### Which of the antimony-doped crystals that contain germanium has the substitution energy we want

Here there are 9 antimony-doped crystals that contain germanium, and the goal is the one whose substitution energy comes to 0.170 eV, within 0.030 eV. Each candidate is calculated separately with PET-OMat-S, using UPET.

The earlier calculations give us the distance to the site's neighbours of every candidate, as the table shows:

| candidate | crystal structure | defect | mean distance to neighbours (Å) |
|---|---|---|---|
| Si2GeSnO8 | Immm | Sb-doped, cell of 48 atoms | 1.9809 |
| Nb3Ge | Pm-3n | Sb-doped, cell of 32 atoms | 2.9542 |
| Si3GeSn | R3m | Sb-doped, cell of 30 atoms | 2.6801 |
| Si7Ge | R3 | Sb-doped, cell of 32 atoms | 2.6340 |
| Si5Ge3 | P3m1 | Sb-doped, cell of 32 atoms | 2.6182 |
| Ge3Sn | R3m | Sb-doped, +0.5% biaxial strain in the (0001) plane, cell of 28 atoms | 2.7119 |
| CeCu2Ge2 | I4/mmm | Sb-doped, cell of 25 atoms | 2.6380 |
| ZnGeN2 | P3m1 | Sb-doped, cell of 36 atoms | 2.1205 |
| Si6Ge5C | P3m1 | Sb-doped, cell of 36 atoms | 2.5695 |

So, going by earlier results for antimony-doped crystals that contain germanium, a larger distance to the site's neighbours mostly means a lower substitution energy, and that is how the candidate is chosen.

The first candidate is Sb-doped ZnGeN2, with a substitution energy of 2.131 eV.

The result is too high, so a crystal with a larger distance to the site's neighbours comes next: Sb-doped Nb3Ge, with a distance to the site's neighbours of 2.9542 Å. It gives 0.182 eV.

With that result, close to 0.170 eV, this crystal is the one the search was looking for.